Looking among crystals of three elements for one with the wanted refractive index

Which of these 12 crystals of three elements has a refractive index of 1.57, within 0.03? To find out, I calculate the refractive index for one candidate at a time with PBE+D3(BJ) in Quantum ESPRESSO 7.5. The relaxation of the structures was done separately, with PBEsol, before these calculations.

Here is the minimum direct gap of each candidate, as known from earlier calculations:

| candidate | structure | minimum direct gap (eV) |
|---|---|---|
| LaClO | P4/nmm | 4.098 |
| LaIO | P4/nmm | 3.325 |
| Si2N2O | Cmc2_1 | 5.054 |
| KBrO3 | R3m | 3.588 |
| Rb2SnCl6 | Fm-3m | 2.468 |
| Na3Cl2F | I4/mmm | 5.010 |
| KClO3 | R3m | 5.057 |
| Li3Cl2F | I4/mmm | 6.381 |
| Ca3CdO4 | Cmmm | 2.969 |
| Cs2TeCl6 | Fm-3m | 2.837 |
| KIO3 | R3m | 2.196 |
| Al3InN4 | P3m1 | 1.478 |

For crystals of three elements, earlier results suggest that the minimum direct gap and the refractive index mostly move in opposite directions: a larger minimum direct gap tends to mean a lower refractive index. I chose the candidates with this in mind. Starting with LaClO, the result was 2.09. Too high, so the search moved to a larger minimum direct gap. The next candidate, KClO3 with 5.057 eV, gave 1.56. That matches the target of 1.57 within the tolerance, so this is the crystal I was looking for. It took two runs to find it.